Which of the crystals of space group Cmmm has the mean nearest-neighbour distance we want?

Among 16 crystals of space group Cmmm, the aim is one with a mean nearest-neighbour distance of 1.94 Å, give or take 0.04 Å. The mean nearest-neighbour distance is calculated with PBEsol in the unnamed plane-wave code for one candidate after another.

For every candidate, the mean atomic mass is known in advance, as follows.

| candidate | mean atomic mass (u) |
|---|---|
| Ge3Sn | 84.15 |
| Hf2SiGeO8 | 48.81 |
| ZrInCdNi2 | 87.17 |
| MgZnO2 | 30.42 |
| NbMo3 | 95.19 |
| Cs2Sn2I3Br3 | 112.37 |
| Mn3Co2RuGe6 | 68.29 |
| W2MoSe9 | 97.86 |
| VW | 117.39 |
| TaWSi4 | 79.52 |
| ZrHfTi2N4 | 52.68 |
| AgAu3 | 174.69 |
| VWSi4 | 57.85 |
| AlW7 | 164.23 |
| WSiO4 | 45.99 |
| V2O5 | 25.98 |

Guided by earlier results for crystals of space group Cmmm, the search relies on the finding that those with a higher mean atomic mass mostly show a larger mean nearest-neighbour distance.

A calculation for NbMo3 opens the search and yields 2.70 Å. Too high, then. Next is V2O5, whose mean atomic mass of 25.98 u is lower, and it yields 1.80 Å. The last two points suggest, along a straight line, a mean atomic mass near 36.75 u. Among those left, MgZnO2 is closest at 30.42 u, and its result is 1.95 Å. That matches the target of 1.94 Å, so this crystal is the one sought.